Here, rigid-ion Morse calculations in LAMMPS locate the pressure that gives Zr4GeO10 (I4/mmm) a change in volume per atom of -3.58 % to within 0.20 %. Runs are possible at 4, 8, 12 and 16 GPa only.

The search begins at 8 GPa, which yields -2.50 %. The result lies above the target. A second run at 12 GPa shows the direction and gives -3.61 %. The run at 12 GPa meets the target of -3.58 % with -3.61 %, after two runs in all. The runs, interpolated, reach exactly -3.58 % at about 11.89 GPa.